Share of Sn replaced by Si as a control on the formation energy of K2SnO3 (Pnma)

We ask at which share of Sn replaced by Si the formation energy of K2SnO3 (Pnma) reaches -1.8924 eV/atom, within 0.0400 eV/atom, and answer this with LDA calculations in SIESTA. No settings other than 0, 25, 50, 75 and 100 % were considered in the runs.

At 25 %, the initial run returns -2.0681 eV/atom. Being below the target, this result calls for a second run to fix the direction. At 0 %, the value is -1.9204 eV/atom. The value falls within the tolerance, and the search stops here, having used two runs.